### Selecting from crystals that contain gallium by their band gaps

Among 10 crystals that contain gallium, we look for one whose band gap comes to 2.9 eV, allowing 0.1 eV. The band gap is obtained with PBE in Quantum ESPRESSO, candidate by candidate. For the structures themselves, a prior relaxation with PBEsol was used. The table below lists the mean atomic mass of each candidate, which is already known.

| candidate | structure | mean atomic mass (u) |
|---|---|---|
| La2AlGaO6 | P4/mmm | 47 |
| Ga2Tl2TeSeS2 | Pma2 | 102 |
| Ga5In2P7 | R3m | 57 |
| Al2GaInSe6 | R3 | 71 |
| GaAl3N4 | P3m1 | 26 |
| Al3Ga2N5 | R3m | 29 |
| Al5GaN6 | P3m1 | 24 |
| GaSbAs2 | P-4m2 | 85 |
| Y2Sc2GaInN6 | C2 | 45 |
| LaGaO3 | I4/mcm | 51 |

Within crystals that contain gallium, earlier results show the band gap mostly falling as the mean atomic mass rises, so that a higher mean atomic mass points to a smaller band gap. This guides the selection.

The search starts with Al5GaN6. Its band gap is 3.5 eV.

Since the value exceeds the target, the search moves to Al3Ga2N5, whose mean atomic mass of 29 u is higher. Its result is 2.9 eV.

Since this falls within the tolerance, the search is complete and this crystal is the answer.